To find the biaxial strain in the (0001) plane at which the maximum zone-centre phonon frequency without LO shift of KLaS2 (R-3m) comes to 189.28 cm⁻¹ within 2.00 cm⁻¹, we ran PET-OMAD-S calculations in UPET 0.3.1. Only the settings 0, +1.5, +3 and +4.5 % were available for the runs.

At +1.5 %, the first calculation gave 216.14 cm⁻¹. Because the value was too high and one run gave no direction, we made a second run at 0 %. It came out at 225.90 cm⁻¹. Following a straight line through the last two points, the target should be reached near +5.6 %. We used +4.5 %, the nearest available setting, and obtained 189.71 cm⁻¹. It lay within the tolerance, and the search stopped there.